Question: at which share of S replaced by Se does the lattice parameter a of NbS2 (single layer) reach 3.39 Å, within 0.01 Å? Answered by calculations with PBEsol in SIESTA 5.4.2. The calculations can be done at 0, 37.5, 62.5, 75 and 100 % and at no other settings.

The first calculation, at 75 %, yields 3.41 Å.

Result too high, direction unknown from one point. Run at 100 % gives 3.44 Å.

The last two runs, joined by a straight line, put the target near 58 %. At 62.5 %, the nearest setting, the result is 3.39 Å.

That meets the target 3.39 Å within tolerance. Search stopped after three runs.